The question is which biaxial strain in the (001) plane gives Ba2TiSnO6 (P4/mmm) a volume per atom of 12.82 Å³, within 0.02 Å³. It is answered by calculations with LDA, carried out in SIESTA 5.4.2. Calculations are available only at the following settings: -2.25, -1.5, -0.75 and 0 %.

The first setting tried is 0 %, and the value there is 13.07 Å³.

Because stretching a crystal usually gives it more volume, a value that is too high points the search towards -1.5 %, where the result is 12.81 Å³.

This is within the tolerance, and the search ends after two runs.

By interpolation, the value would be exactly 12.82 Å³ at about -1.442 %.